### Finding a given electron affinity among films that contain arsenic

Which of 15 films that contain arsenic comes to an electron affinity of 3.63 eV, give or take 0.07 eV? To find out, LDA calculations in SIESTA 5.4.2 are run for one candidate at a time. Before these calculations, each structure was relaxed with PBEsol. Earlier calculations give the band gap of each candidate, as listed in the table below.

| candidate | crystal structure | film | band gap (eV) |
|---|---|---|---|
| In2AsP(11-20) | R3m | 4.2 Å | 1.7 |
| Al3In2AsP4(11-20) | R3m | 6.0 Å | 0.5 |
| AlGaAsN(11-20) | P3m1 | 5.3 Å | 0.8 |
| Al2GaIn2As5(11-20) | R3m | 6.2 Å | 0.3 |
| Al4GaSb2As3(11-20) | R3m | 8.3 Å | 0.8 |
| B2SbAs(11-20) | R3m | 8.9 Å | 0.3 |
| In3Sb2As(11-20) | P3m1 | 9.0 Å | 0.8 |
| Ga3AsN2(100) | Imm2 | 3.4 Å | 2.4 |
| GaAlAs2(11-20) | R3m | 4.0 Å | 1.7 |
| In3SbAs2(11-20) | P3m1 | 8.8 Å | 0.8 |
| Ga2AsCl(100) | Pmn2_1 | 8.0 Å | 1.2 |
| InBAs2(11-20) | R3m | 3.8 Å | 1.2 |
| AlGa4As3P2(100) | I-4m2 | 5.9 Å | 0.2 |
| BaSrZnAs2(11-20) | P3m1 | 6.6 Å | 1.0 |
| Al2AsP(11-20) | R3m | 9.9 Å | 0.8 |

Earlier results for films that contain arsenic show that those with a larger band gap mostly have a smaller electron affinity, and this guides the choice of candidates. The calculation for Ga2AsCl(100), the first candidate, yields an electron affinity of 4.16 eV. The value is too high, which points to a larger band gap. The next choice, In2AsP(11-20) at 1.7 eV, yields 3.67 eV. This result lies within the tolerance, and the crystal is the one sought.